The aim was to find the biaxial strain in the (0001) plane at which the mean nearest-neighbour distance of CdTe (wurtzite) reached 2.8364 Å, within 0.0010 Å. Each run was a SevenNet-l3i5+D3(BJ) calculation in SevenNet. The settings open to the runs were limited to -0.8, 0, +0.8 and +1.6 %.

The first calculation was done at 0 % and gave 2.8270 Å. The last value was too low. The next setting, +0.8 %, was taken from the side indicated by the fact that stretching a crystal usually moves its atoms apart, and the run gave 2.8361 Å. Since this lay within the tolerance, the search was complete.